Screening crystals that contain indium for a set value of band gap

Among 10 crystals that contain indium, one is sought whose band gap equals 2.02 eV to within 0.10 eV. Candidates are calculated one by one with LAK in VASP. The crystal structures were relaxed beforehand with PBEsol. The candidates and their known mean atomic masses are listed here.

| candidate | structure | mean atomic mass (u) |
|---|---|---|
| CsInO2 | P6_3/mmc | 70 |
| ScAl2InO6 | R3 | 31 |
| InAg5BiO6 | P312 | 74 |
| InBAs2 | R3m | 69 |
| InBSb2 | P3m1 | 92 |
| Al3In3As2P4 | Cm | 58 |
| InFe3C | Pm-3m | 59 |
| InBi | zinc blende | 162 |
| ScGaInN3 | Cm | 45 |
| InAg3S2 | Ibam | 84 |

Earlier results for crystals that contain indium show that those with a higher mean atomic mass mostly have a smaller band gap. This guides the choice.

The search starts with ScAl2InO6, which gives 4.44 eV.

The result exceeds the target. The next candidate should have a higher mean atomic mass, and InAg3S2, at 84 u, is chosen. It yields 0.69 eV.

A straight line through the two most recent points reaches the target at a mean atomic mass of roughly 65 u. The nearest candidate left is InBAs2, at 69 u, and its result is 0.00 eV.

The result for InBAs2 moved away from the target, against the rule of thumb. The mean atomic mass is evidently not all that counts. The search continues. A value below the target calls for a lower mean atomic mass. The choice is ScGaInN3, whose mean atomic mass is 45 u, and its result is 2.14 eV.

The last two results, taken on a straight line, point to a mean atomic mass near 46 u. The next candidate is therefore Al3In3As2P4, at 58 u, which gives 2.08 eV.

This crystal is the one sought, and the search ends.